One by one, 9 crystals of four elements can be calculated with LDA in ABINIT. The question is which of them has a minimum direct gap of 3.0 eV, within 0.1 eV. These calculations start from structures that had already been relaxed with HSE06.

The mean atomic mass of every candidate is already known and listed below.

```
candidate,structure,mean atomic mass (u)
CuCSN,R3m,30.4
Li6PClO5,F-43m,14.5
Li6PIO5,F-43m,21.5
Ba2HfTiO6,P4mm,59.7
Li6PBrO5,F-43m,17.9
Ba2ZrTiO6,P4mm,51.0
Ba2TiSnO6,Fm-3m,53.7
Ba2Al3GaO8,P3,39.5
Ba2Al3InO8,P3,42.7
```

Within crystals of four elements, earlier results link a higher mean atomic mass to a smaller minimum direct gap in most cases. That link steers the choice.

The search starts with Li6PBrO5, whose minimum direct gap turns out to be 5.3 eV. The result is too high. Aiming lower, we pick a candidate with a higher mean atomic mass, namely Ba2ZrTiO6 with 51.0 u, and obtain 2.4 eV. A linear estimate from the last two results points to a mean atomic mass near 44.2 u. The closest remaining candidate is Ba2Al3InO8, with 42.7 u, and its result is 3.0 eV. The value lies within the tolerance, which makes this crystal the answer to the search.